This section finds, by PBE calculations in VASP 6.6.1, the share of Ba replaced by Sr at which the volume per atom of Ba2NaLiH6 (Fm-3m) comes within 0.1 Å³ of 12.4 Å³. Calculations are available only at 0, 25, 50, 75 and 100 %.

An initial calculation at 0 % gives 14.1 Å³. The value from the first run, taken at the outermost setting, was too high. This left one side of the range open, and 25 % was tried next, with the result 13.7 Å³. The last step went in the right direction but not far enough. The next run, at 75 %, gives 12.8 Å³. By a linear estimate from the two latest runs, the target lies at about 97 %. The run is made at 100 %, the nearest possible setting, and gives 12.4 Å³. This is within the tolerance of the target, and the search ends.